# Finding the biaxial strain in the (0001) plane that gives LaYAlGaO6 (R3) a chosen density

The aim is to find the biaxial strain in the (0001) plane at which LaYAlGaO6 (R3) has a density of 6.539 g/cm³, within 0.020 g/cm³. Method: SevenNet-0+D3(BJ) in SevenNet. The available settings are -3, -1.5, 0, +1.5 and +3 %, and no others can be run.

The search starts at 0 %, with a result of 6.291 g/cm³. The current value is too low. It is known that stretching a crystal usually lowers its density. This points to -3 %, and the run there gives 6.537 g/cm³. This is within the tolerance of the target, so the search ends.